This search looks for the shear strain between [11-20] and [0001] that brings the band gap of ScGaN2 (P3m1) to 2.412 eV, within 0.005 eV, using LDA in CP2K. Geometries come from an earlier relaxation with PBEsol. We can run at 0, +1.8, +3.6 and +5.4 %, nothing in between.

At +1.8 % the result is 2.399 eV.

Too low. With one point the direction is unknown, so the next run is at +3.6 %, giving 2.365 eV.

Wrong direction. Going to the other side, to 0 %, gives 2.413 eV.

Target reached within the tolerance after three runs, so no further runs are needed.

The runs, in the sequence they were carried out:

| strain (%) | band gap (eV) |
|---|---|
| 1.8 | 2.399 |
| 3.6 | 2.365 |
| 0 | 2.413 |